Out of 11 crystals of space group C2/m, we want the one with a volume per atom of 11.18 Å³, within 0.20 Å³. Candidates are calculated in turn with PBE, using Quantum ESPRESSO 7.5. For all candidates the mean atomic mass is known in advance:

```
candidate,mean atomic mass (u)
Ti4CN3,30.7
PtIr,193.7
Si3CO8,18.7
Sc2AlInN4,36.0
HfTa5C6,96.3
ZrHfN2,74.4
Sc5AlN6,28.0
LiNbO3,29.6
Al4GeO8,23.7
BaCu2As2,82.9
Sr4NbAsO8,46.2
```

In earlier results for crystals of space group C2/m, the volume per atom was mostly larger where the mean atomic mass was higher. This tells us which candidate to try next.

We start with Ti4CN3: 9.72 Å³.

Too low, which points to a higher mean atomic mass. Sr4NbAsO8, at 46.2 u, gives 15.25 Å³.

From the last two results, a straight line gives a mean atomic mass of about 34.8 u. Closest among the rest is Sc2AlInN4 at 36.0 u, which gives 11.14 Å³.

The search stops with this crystal, since it is the one we were looking for.